This search looked for the strain along [010] under uniaxial stress at which SrZr2PbO6 (Pmm2) had a minimum direct gap of 3.43 eV, within 0.01 eV. All runs used PBE in VASP 6.6.1. Only the settings -3.6, -2.4, -1.2 and 0 % were accessible to the calculations.

We started at 0 %, which gave 3.36 eV.
The first result, obtained at the end of the available range, was too low. Only one direction was left to search, and -1.2 % was tried next. It gave 3.43 eV.
This was within the tolerance, and the search ended there.